# Selecting among crystals that contain magnesium by band gap

Out of 12 crystals that contain magnesium, one with a band gap of 2.2 eV is wanted, within 0.1 eV. The band gap of each candidate is calculated separately, with PBE in Quantum ESPRESSO.

Previous calculations provide the mean nearest-neighbour distance for all candidates, summarised here.

```json
[
  {"candidate": "MgVCu2O4", "structure": "P-6m2", "mean nearest-neighbour distance (Å)": 1.94},
  {"candidate": "Mg3Br4F2", "structure": "I4/mmm", "mean nearest-neighbour distance (Å)": 2.28},
  {"candidate": "MgZn2CdTe4", "structure": "P3m1", "mean nearest-neighbour distance (Å)": 2.74},
  {"candidate": "MgSe", "structure": "P6_3mc", "mean nearest-neighbour distance (Å)": 2.60},
  {"candidate": "MgTa2SnO8", "structure": "Amm2", "mean nearest-neighbour distance (Å)": 1.93},
  {"candidate": "Mg3ZnO4", "structure": "P3m1", "mean nearest-neighbour distance (Å)": 1.99},
  {"candidate": "CaMgPI", "structure": "R3m", "mean nearest-neighbour distance (Å)": 2.83},
  {"candidate": "Na2MgSiO4", "structure": "Pc", "mean nearest-neighbour distance (Å)": 1.86},
  {"candidate": "Mg3Te2Se", "structure": "P3m1", "mean nearest-neighbour distance (Å)": 2.70},
  {"candidate": "Mg2ZnCdAgAu", "structure": "P3m1", "mean nearest-neighbour distance (Å)": 2.79},
  {"candidate": "MgAu3", "structure": "P6_3/mmc", "mean nearest-neighbour distance (Å)": 2.90},
  {"candidate": "MgTe", "structure": "NiAs type", "mean nearest-neighbour distance (Å)": 2.99}
]
```

Among crystals that contain magnesium, a larger mean nearest-neighbour distance has mostly gone together with a smaller band gap in earlier results, and the search uses this to choose the next candidate.

We start with Mg2ZnCdAgAu, which gives 0.0 eV. That is too low. A candidate with a smaller mean nearest-neighbour distance is needed, so MgVCu2O4 (1.94 Å) comes next and gives 0.0 eV. This is too low, so the next candidate has a smaller mean nearest-neighbour distance: Na2MgSiO4, whose mean nearest-neighbour distance is 1.86 Å. It gives 3.8 eV. From the last two results, a straight line reaches the target at a mean nearest-neighbour distance of roughly 1.89 Å. The remaining candidate closest to this is MgTa2SnO8, at 1.93 Å, and it gives 2.2 eV. The result lies within the tolerance, which makes this the crystal the search set out to find.